We sought, among 8 crystals with the cubic perovskite structure, one with a formation energy of -1.1633 eV/atom, within 0.0700 eV/atom. The formation energy was calculated for one candidate at a time, using MS2 in GPAW 26.7.0.

For every candidate, the mean atomic mass is available beforehand, as listed below.

```
candidate	mean atomic mass (u)
PbTiO3	61
SnPbO3	75
RbPbI3	135
NaPbI3	122
CsPbI3	144
TlPbI3	158
HfPbO3	87
PbZrO3	69
```

Guided by earlier results for crystals with the cubic perovskite structure, candidates were chosen on the basis that a higher mean atomic mass mostly goes with a higher formation energy among them.

Starting with SnPbO3, we obtain a formation energy of -1.4159 eV/atom.

The result falls short of the target. Moving to a higher mean atomic mass, we calculated HfPbO3 (87 u) and obtained -2.4792 eV/atom.

The result for HfPbO3 moved away from the target, contrary to the rule of thumb, so the mean atomic mass is evidently not the only factor. The search continues. Next, TlPbI3 was chosen for its higher mean atomic mass of 158 u, since the previous value was too low. It yields -0.5544 eV/atom.

Assuming a linear relation between the last two points, the target corresponds to a mean atomic mass of roughly 136 u. Among the candidates left, RbPbI3 is closest at 135 u, and it yields -1.0967 eV/atom.

No other candidates were needed, because this crystal meets the target of -1.1633 eV/atom within the tolerance.